Calculations with r2SCAN in GPAW are used to find at which pressure the volume per atom of AlIr (CsCl type) comes to 13.34 Å³, within 0.02 Å³. The choice of setting is limited to 0, 2.5, 5 and 7.5 GPa.

The first run, at 0 GPa, gives 13.48 Å³.
The value so far is too high. Since pressure lowers the volume per atom, the next setting is 5 GPa. It gives 13.22 Å³.
A straight line through the last two runs reaches the target at about 2.7 GPa. The nearest available setting is 2.5 GPa. It gives 13.35 Å³.
The result meets the target of 13.34 Å³ within the tolerance. The search ends after three runs.

Table of all runs, in the order carried out:

| pressure (GPa) | volume per atom (Å³) |
|---|---|
| 0 | 13.48 |
| 5 | 13.22 |
| 2.5 | 13.35 |